**How the biaxial strain in the (001) plane can be chosen to give CdTe (zinc blende) a required volume per atom**

We wish to determine the biaxial strain in the (001) plane that brings the volume per atom of CdTe (zinc blende) to 34.37 Å³, to within 0.04 Å³. The calculations are made in CP2K 2026.2 with revPBE+D3(BJ). The calculations can be carried out only at the following settings: -1.5, 0, +1.5 and +3 %.

The first run, at −1.5 %, gives 33.85 Å³. The value so far is too low. We know that stretching a crystal usually gives it more volume, so the next setting to try is 0 %. It gives 34.15 Å³. Assuming a straight line through the two most recent points, we expect the target at about +1.1 %. The run at +1.5 %, the nearest available setting, gives 34.39 Å³. With this result the target is met within the tolerance. In total the search required three runs.